The target is an electronic permittivity of 4.9, within 0.1, among 10 crystals of three elements. The electronic permittivity is obtained for one candidate at a time from PBE+D3(BJ) calculations in Quantum ESPRESSO. All values refer to crystal structures that had been relaxed with PBEsol in an earlier step.

The table below gives, for each candidate, the minimum direct gap from earlier calculations.

| candidate | minimum direct gap (eV) |
|---|---|
| Al3InN4 (P3m1) | 1.5 |
| Al3As2P (P3m1) | 2.1 |
| KIO3 (R3m) | 2.2 |
| LaIO (P4/nmm) | 3.3 |
| Li3Cl2F (I4/mmm) | 6.4 |
| KClO3 (R3m) | 5.1 |
| Rb2SnCl6 (Fm-3m) | 2.5 |
| Ca3CdO4 (Cmmm) | 3.0 |
| LaClO (P4/nmm) | 4.1 |
| SiGeO4 (Cmmm) | 3.1 |

In earlier results for crystals of three elements, the minimum direct gap and the electronic permittivity mostly move in opposite directions: a larger minimum direct gap goes with a lower electronic permittivity. This is used to select candidates.

The search begins with LaClO, which gives 4.4. As the value falls short of the target, the next candidate is chosen with a smaller minimum direct gap. This is LaIO (3.3 eV), which yields 4.9. This crystal is therefore the one sought, and the search ends.